Using r2SCAN in GPAW, we look for the biaxial strain in the (11-20) plane at which Al2AsP (P3m1) reaches a volume per atom of 21.0 Å³, allowing 0.1 Å³ either way. Runs can only be done at the following settings: -2.4, -1.2, 0, +1.2 and +2.4 %.

At 0 %, the first calculation gives 21.7 Å³.
We know that stretching a crystal usually gives it more volume. With the current value too high, that points toward -1.2 %, which comes out at 21.4 Å³.
The last two runs, joined by a straight line, point to about -2.8 %. So we take -2.4 %, the closest available setting, which gives 21.1 Å³.
This falls inside the tolerance, so the search is finished.